At which strain along [010] under uniaxial stress does the band gap of SiGeSn2O8 (Cmmm) come to 1.57 eV, within 0.01 eV? We answered this with PBEsol calculations in VASP 6.6.1. Only -3, -2, -1 and 0 % are available as settings for the runs.

Starting at -1 %, we obtain 1.45 eV. The value falls short of the target. A second run at -2 % gives 1.51 eV. From a straight line through the last two results, the target lies at about -3.0 %. At -3 %, the closest setting, the value is 1.57 eV. This lies within the tolerance, which ends the search after three runs.